The question is at which biaxial strain in the (0001) plane the maximum atomic spin moment of FeNi3 (R-3m) reaches 2.479 μB, within 0.010 μB. We answer it with PBEsol calculations in VASP. The available runs are at -2, -1, 0, +1 and +2 % only.

The first calculation is at 0 %, and it gives 2.444 μB. The value falls short, but one run gives no direction. At +2 % we get 2.507 μB. Drawing a line through the last two points puts the target near +1.1 %. We take +1 %, the closest option, and get 2.480 μB. That is within the tolerance, so the search stops here.